## Screening films that contain palladium for a target minimum direct gap

Among 13 films that contain palladium, one with a minimum direct gap within 0.05 eV of 1.07 eV is sought. Calculations are performed with PBEsol in VASP for a single candidate at a time. The candidates and their mean nearest-neighbour distance, as known from earlier calculations, are given in the table below.

| candidate | crystal structure | film | mean nearest-neighbour distance (Å) |
|---|---|---|---|
| Cs2PdF6(110) | Fm-3m | 6.3 Å | 2.164 |
| PdSeS(010) | P2_1/c | 5.8 Å | 2.259 |
| Sr2PdO3(001) | – | 13 Å, Sr at the surface | 2.169 |
| Rb4PdPtC4(010) | C2/m | 10.7 Å | 2.076 |
| PdPtS2(110) | Pmm2 | 9.0 Å | 2.263 |
| Li2PdO2(010) | Immm | 3.8 Å | 1.925 |
| PdPtTe4(001) | P2_1/c | 6.6 Å | 2.680 |
| Na2PdC2(11-20) | P-3m1 | 6.7 Å | 1.897 |
| PdPtAs4(001) | P2_1/c | 6.0 Å | 2.408 |
| TiPdSi2(010) | Pmc2_1 | 4.8 Å | 2.412 |
| SrCaPdO3(001) | – | 13 Å, Ca at the surface | 2.142 |
| PdTe2(001) | Pa-3 | 6.6 Å | 2.679 |
| PdPtSe4(010) | P2_1/c | 5.9 Å | 2.374 |

Earlier results for films that contain palladium show that those with a larger mean nearest-neighbour distance mostly have a smaller minimum direct gap. This guides the choice of candidates. For PdPtTe4(001), the first candidate, the minimum direct gap comes out as 0.40 eV. The value is below the target. A smaller mean nearest-neighbour distance is therefore sought, and TiPdSi2(010) (2.412 Å) is calculated next, giving 0.20 eV. The result for TiPdSi2(010) moved away from the target, contrary to the rule of thumb. The mean nearest-neighbour distance is evidently not the only factor, and the search continues. As the result falls short of the target, the next candidate should have a smaller mean nearest-neighbour distance. Rb4PdPtC4(010), at 2.076 Å, is chosen and yields 1.05 eV. This crystal therefore meets the target of 1.07 eV, and the search concludes after three runs.